A volume per atom of 11.52 Å³, within 0.02 Å³, was sought for Si3Ge3N8 (Pm) by varying the biaxial strain in the (100) plane. All runs were performed with PET-MAD-S 1.6 in UPET. Only the values -0.75, 0, +0.75 and +1.5 % can be sampled in the calculations.

The calculation at 0 %, the first of the series, gave 11.31 Å³. Because stretching a crystal usually gives it more volume, a value that is too low indicates on which side the next setting should lie. Accordingly, +1.5 % was tried, with a result of 11.52 Å³. The target is thus reached at +1.5 %, with 11.52 Å³.